Calculations with r2SCAN in VASP 6.6.1 were used to find at which pressure the mean nearest-neighbour distance of TaNbC2 (P-6m2) came to 2.1191 Å, within 0.0030 Å. Runs were possible only at 0, 5, 10 and 20 GPa.

The first run, at 10 GPa, gave 2.1131 Å.

The last value was too low. The next setting, 5 GPa, was taken from the side indicated by the fact that pressure usually brings the atoms closer together, and the run gave 2.1265 Å.

Between the adjacent settings 5 GPa and 10 GPa, the result passed through 2.1191 Å without either value landing within the tolerance. The recorded best was 10 GPa, with 2.1131 Å. On a straight line between the two results, the target would be reached at about 7.8 GPa.